Sheets that contain selenium: screening by effective hole mass

Among 8 sheets that contain selenium, the one with an effective hole mass of 0.27 mₑ, within 0.03 mₑ, is sought. Candidates are calculated one after another with PBE, using CP2K. Before these calculations, the structures had been relaxed with PBE+D3(BJ). The band gap of each candidate, known from earlier calculations, is listed in the following table.

<table>
<tr><th>candidate</th><th>form</th><th>band gap (eV)</th></tr>
<tr><td>W2Se3S</td><td>2 layers</td><td>1.333</td></tr>
<tr><td>PtSnSe2S2</td><td>3 layers</td><td>0.586</td></tr>
<tr><td>Mo2TeSeS2</td><td>2 layers</td><td>0.750</td></tr>
<tr><td>ZrHf3Se4S4</td><td>2 layers</td><td>0.567</td></tr>
<tr><td>HfSn2Se6</td><td>2 layers</td><td>0.315</td></tr>
<tr><td>W2SeS3</td><td>3 layers</td><td>0.661</td></tr>
<tr><td>ZrHf3Se7S</td><td>2 layers</td><td>0.439</td></tr>
<tr><td>Hf2SnSe3S3</td><td>2 layers</td><td>0.387</td></tr>
</table>

In selecting candidates, use was made of the observation that sheets that contain selenium with a larger band gap mostly have a larger effective hole mass, according to earlier results.

Mo2TeSeS2 is calculated first and gives 2.00 mₑ.

Since the result is too high, HfSn2Se6 is chosen next for its smaller band gap of 0.315 eV. Its calculated value is 0.27 mₑ.

This crystal is therefore the one sought.